## Crystals of three elements screened for band gap

We calculate the band gap of 12 crystals of three elements one after the other with PBE+D3 in SIESTA, until a value lies within 0.20 eV of 1.62 eV. Crystal structures were taken from earlier PBE relaxations.

Already available is the mean atomic mass of every candidate, as shown below.

| candidate | structure | mean atomic mass (u) |
|---|---|---|
| Si3Ge3N8 | Cc | 30 |
| GeSnO4 | I4_1md | 43 |
| AlGa3S6 | Cm | 43 |
| GaIn2P3 | I-4m2 | 65 |
| Al5Sb2As3 | C2 | 60 |
| In5Sb2As3 | C2 | 104 |
| Ga3In4As7 | R3m | 85 |
| SrCO3 | Pnma | 30 |
| AlInP2 | Cm | 51 |
| CaGa4O7 | C2/c | 36 |
| SiGeO4 | C222_1 | 27 |
| Ga3In4P7 | R3m | 63 |

The search draws on a trend seen earlier for crystals of three elements: a higher mean atomic mass mostly comes with a smaller band gap.

The search begins with SiGeO4, which gives 3.98 eV. Since the value is above the target, the next candidate has a higher mean atomic mass: Ga3In4P7 at 63 u, giving 0.61 eV. The last two results, on a straight line, place the target near a mean atomic mass of 52 u. We take AlInP2, the closest of the rest at 51 u, and obtain 1.69 eV. The search therefore ends: this is the crystal sought.